The question is which of 11 crystals that contain germanium reaches an effective hole mass of 0.450 mₑ, give or take 0.100 mₑ. Each candidate gets its own r2SCAN calculation in GPAW. For the structures, we started from ones relaxed with PBEsol.

From earlier calculations we already know the band gap for every candidate. The table lists them.

```
candidate,structure,band gap (eV)
Zn2Cu4SiGeS8,C2,1.21
ZrGeO4,I-4m2,3.61
SiGe2Sn,I-42d,0.69
ZnCu2GeS4,I-4,0.99
GeSnS2,Pm,0.50
MgZnGeSnO6,R3,3.06
Sr3Ga3SiGe2H3,R3,0.72
SiGeO4,Cmmm,3.83
ZrGe2SnO8,C222,2.70
HfGeO4,Cmmm,2.22
YTaSiGeO8,I-4m2,3.99
```

Earlier results for crystals that contain germanium show that those with a larger band gap mostly have a larger effective hole mass. We can use that to guide the choice.

1. The first candidate is GeSnS2, which gives 0.222 mₑ.
2. Since the result is below the target, we pick SiGe2Sn with its larger band gap of 0.69 eV. That gives 0.097 mₑ.
3. So SiGe2Sn took us further from the target, even though band gap said otherwise. Band gap is only a rough guide, and the search continues. Since the result is below the target, we pick ZnCu2GeS4 with its larger band gap of 0.99 eV. That gives 0.438 mₑ.

That matches the target of 0.450 mₑ within the tolerance, so this crystal is the one we wanted.